## Tuning the uniaxial stress of MoPb2O5 (C2/m) by strain along [010] under uniaxial stress

Which strain along [010] under uniaxial stress gives MoPb2O5 (C2/m) a uniaxial stress of 1.2 GPa, within 0.1 GPa? This is determined with r2SCAN in VASP. The available settings are limited to -2, -1, +1 and +2 %.

Starting at -2 % gives -1.3 GPa.
The current value is too low. It is known that more stretching needs more tensile stress. The next setting is therefore +1 %, giving 0.6 GPa.
Taking the last two runs as a straight line, the target falls at about +1.9 %. The closest setting available, +2 %, yields 1.2 GPa.
This meets the target within the tolerance. The search ends after three runs.